## Target band gap in crystals of space group R-3

Which of 15 crystals of space group R-3 has a band gap within 0.2 eV of 1.0 eV? Candidates are calculated one by one with PBEsol in Quantum ESPRESSO 7.5. The following values of the formation energy come from earlier calculations on the candidates.

```
candidate  formation energy (eV/atom)
Li2VSbO6                       −1.975
LiBiF6                         −2.195
VCuO3                          −1.791
La2MgHfO6                      −3.411
NaPF6                          −2.776
ZrCu2WO6                       −1.944
LaSn2BiO6                      −1.604
La2MgBiO6                      −2.532
NaTaO3                         −2.688
TaSn2BiO6                      −1.760
AlGaS3                         −0.850
LaYAl2O6                       −3.406
AlCuC2O6                       −1.617
Al2O3                          −3.035
CoNiO3                         −1.017
```

The candidates are crystals of space group R-3. For such crystals of space group R-3, earlier results link a higher formation energy with a smaller band gap in most cases. The choice relies on this link.

1. The first candidate is LaYAl2O6, with a band gap of 4.6 eV.
2. To bring the value down, Li2VSbO6 is calculated next, with a higher formation energy of −1.975 eV/atom. It yields 1.7 eV.
3. Joining the two most recent results by a straight line indicates a formation energy of about −1.630 eV/atom. Among those left, AlCuC2O6 (−1.617 eV/atom) lies nearest and gives 1.4 eV.
4. Fitting a straight line to the last two points gives a target formation energy near −1.140 eV/atom. CoNiO3, with −1.017 eV/atom, is the nearest candidate left and gives 0.0 eV.
5. On a linear estimate, the target corresponds to a formation energy of about −1.446 eV/atom. Among the candidates not yet tried, LaSn2BiO6 is closest with −1.604 eV/atom. Its result is 1.1 eV.

With this result the target of 1.0 eV is met, and the search stops after five runs.